**Screening crystals that contain germanium by band gap**

The target is a band gap of 3.9 eV, within 0.2 eV, and the candidates are 11 crystals that contain germanium. Calculations with PBE+D3(BJ) in CP2K 2026.2 are run for one of them at a time. The structures used here were not relaxed with the same method. They had been relaxed earlier with LDA.

The mean atomic mass is already known for each candidate, as listed below.

```
candidate   structure  mean atomic mass (u)
SiGe9Sn2           Cm                 76.60
Zn4Si3GeN8         P1                 33.15
Ge2SiN4            Pm                 32.77
Ge2SiN4        P2_1/m                 32.77
GeSn2C            R3m                 80.52
SiGeN2O            Cc                 28.95
Zn2SiGeN4          Pc                 35.94
Si3GeO8          C2/m                 23.74
Ge3N4           Fd-3m                 39.13
Zn4SiGe3N8         P1                 38.72
ZnGeN2         Pna2_1                 41.51
```

We are guided by earlier results for crystals that contain germanium, in which those with a higher mean atomic mass mostly show a smaller band gap.

For Ge2SiN4 (P2_1/m), the first candidate, the band gap is 3.2 eV. Since the value is too low, we pick a candidate with a lower mean atomic mass. That is Si3GeO8, at 23.74 u, which yields 4.0 eV. The search is complete after two runs, since this crystal meets the requirement.